We want the band gap of PbTiO3 (P4mm) to come to 2.387 eV, give or take 0.010 eV, and we look for the pressure that does this. Each run is a TASK calculation in GPAW. Keep in mind that the structures were not relaxed with the same method: the relaxation was done with PBEsol. The available settings are 0, 4, 8 and 12 GPa, and no others can be used for a run.

We begin with 12 GPa, which gives 2.270 eV. With the first run at one end of the range giving too low a value, the search can only continue toward the other end. The next step is 8 GPa, which yields 2.318 eV.

From the last two runs, a straight line suggests 2.3 GPa. We take the nearest available setting, 4 GPa, and obtain 2.380 eV. This matches the target of 2.387 eV within the tolerance, so the search stops after three runs.